### Adjusting the biaxial strain in the (001) plane to obtain a given strain normal to the plane in Si2GeO6 (C2)

The aim here is to find the biaxial strain in the (001) plane that gives Si2GeO6 (C2) a strain normal to the plane of 0.368 % within 0.080 %. All calculations were done with PBE in VASP. Only -2, -1, +1 and +2 % can be used as settings.

I started at -2 %, which gives 0.747 %. I found the value to be too high. As a crystal that is stretched in a plane usually gets thinner across it, the next setting to try was +1 %, and it gave -0.431 %.

A straight line through the last two runs reaches the target at about -1.0 %. The nearest available setting is -1 %, which gives 0.368 %. That is close enough to the target of 0.368 %, and no further runs were needed.